The task is to find which of 14 films that contain cadmium has a surface energy of 0.183 J/m², within 0.020 J/m². The surface energy is calculated for one candidate at a time, with r2SCAN in the unnamed plane-wave code.

The following table gives the mean nearest-neighbour distance of each candidate. The values come from earlier calculations.

```
candidate           crystal structure    film  mean nearest-neighbour distance (Å)
ZnCdSe2(11-20)                    R3m   6.2 Å                                 2.46
CdGeAsP(11-20)                    R3m  10.2 Å                                 2.41
CdGeAs2(110)                    I-42d  16.8 Å                                 2.48
Zn2Cd3Te3S2(11-20)                R3m   4.3 Å                                 2.50
CdHg2Se2S(100)                 Cmc2_1  12.8 Å                                 2.58
BeCdSn2P4(100)                    I-4  11.3 Å                                 2.32
Cd2PCl(11-20)                     R3m   8.6 Å                                 2.50
Cd2Hg3Te3Se2(010)                  Cm   6.9 Å                                 2.68
Cd2SeS(100)                    P4/nmm  10.0 Å                                 2.58
Mg2ZnCd2S5(100)                  Imm2   4.0 Å                                 2.35
Cd5Se4S(100)                     Imm2   4.3 Å                                 2.53
CdS(11-20)                   wurtzite   8.4 Å                                 2.48
Zn4CdTeSe4(11-20)                 R3m   6.1 Å                                 2.45
Mg2CdSeS2(010)                 Cmc2_1   3.6 Å                                 2.40
```

The choice of candidates is guided by earlier results. For films that contain cadmium, those with a larger mean nearest-neighbour distance mostly have a lower surface energy.

Cd5Se4S(100) is calculated first. It gives 0.324 J/m². This is above the target. The next crystal is CdHg2Se2S(100), whose mean nearest-neighbour distance of 2.58 Å is larger. It gives 0.164 J/m². This value is close enough to the target. No further crystal is checked.